The question addressed is which biaxial strain in its plane brings the mean nearest-neighbour distance of WTeSe (single layer) to 2.6484 Å, within 0.0010 Å. Answers are obtained from PBE calculations carried out in CP2K. Within this study, a crystal can be evaluated at 0, +1, +2 and +3 % only.

A first calculation is made at 0 % and returns 2.6266 Å. So far the value is too low. It is known that stretching a crystal usually moves its atoms apart. The search therefore moves to +2 %, and the result is 2.6411 Å. The last two results, joined by a straight line, point to about +3.0 %. Calculation at the nearest available setting, +3 %, returns 2.6490 Å. This agrees with the target of 2.6484 Å within the tolerance, and the search ends after three runs.